For GaInO3 (R-3), we search for the strain along [11-20] under uniaxial stress that yields a density of 6.704 g/cm³ within 0.004 g/cm³, running PBE calculations in VASP. Only the settings -4.5, -3, -1.5 and 0 % enter the calculations, so the answer must come from among them.

The search starts at -1.5 %, where the result is 6.674 g/cm³. The value so far is too low. Since stretching a crystal usually lowers its density, the search moves to -4.5 %, which gives 6.726 g/cm³. From the last two runs, a linear estimate gives about -3.2 %. The nearest setting we can use is -3 %, which yields 6.702 g/cm³. This meets the target of 6.704 g/cm³ within the tolerance, so no further runs are needed.